At which biaxial strain in the (001) plane does the mean nearest-neighbour distance of HfTiGe2 (Amm2) come to 2.716 Å, within 0.004 Å? We answer this with calculations using PBE in GPAW. We restrict the calculations to the settings 0, +1, +2 and +3 %, since the setup admits no others.

Starting at 0 %, we find 2.664 Å.

So far the value is too low. We know that stretching a crystal usually moves its atoms apart. The next run therefore uses +2 % and returns 2.718 Å.

That meets the tolerance, so no further run is needed.